The aim is to find the biaxial strain in the (10-10) plane at which GePbBiAs (R3m) has a Fermi velocity of 9.614 ×10⁵ m/s, within 0.010 ×10⁵ m/s. Each run is a rev-vdW-DF2 calculation in Quantum ESPRESSO 7.5. Only -1.5, -0.75, 0 and +0.75 % are possible as settings for the runs.

The first setting is +0.75 %, and it gives 9.405 ×10⁵ m/s. The result of the first run, taken at an end of the available settings, is too low. This leaves the settings on one side only. With 0 %, the calculation gives 9.501 ×10⁵ m/s.

By a linear estimate from the last two runs, the target lies at about -0.88 %. The next run uses the nearest setting, -0.75 %, and gives 9.571 ×10⁵ m/s. Drawing a straight line through the last two results puts the target near -1.21 %. The next run is at -1.5 %, the nearest setting available, and gives 9.613 ×10⁵ m/s. This is within the tolerance. The search is complete.